The aim is to find, among 11 crystals that contain arsenic, a crystal whose Debye temperature is 247.1 K within 7.0 K. We calculate one candidate after another, using LDA in SIESTA.

The mean atomic mass needs no new calculation. The values for all candidates are these:

```
candidate,mean atomic mass (u)
GaInAs2 (P3m1),84
Ba2BiAsO6 (Fm-3m),65
InAs (rock salt),95
YAlAs2 (P4/mmm),66
In3As2P (I-4m2),88
In3AsN2 (I-4m2),75
ZnSnAs2 (R3m),83
GaInBiAs (R3m),117
MgCdGe2As4 (I-4),73
B2AsP (P-4m2),32
Al2GaSb2As (P3m1),74
```

Previous results for crystals that contain arsenic point to a simple trend, in which those with a higher mean atomic mass mostly have a lower Debye temperature. The choice of candidates follows this trend.

We start with MgCdGe2As4, which gives 268.7 K.

To bring the result down, we choose In3AsN2, whose mean atomic mass is higher at 75 u. The calculation gives 266.2 K.

The value is too high. ZnSnAs2 has a higher mean atomic mass, namely 83 u, so it comes next, giving 254.7 K.

The straight line through the last two results meets the target at a mean atomic mass of about 88 u, so In3As2P, with 88 u, comes next. It gives 259.8 K.

The result for In3As2P moved away from the target, against the rule of thumb, so the mean atomic mass is not all that counts. We carry on with the search. To bring the result down, we choose InAs, whose mean atomic mass is higher at 95 u. The calculation gives 249.4 K.

So this is the crystal in question, and no further candidates need to be checked.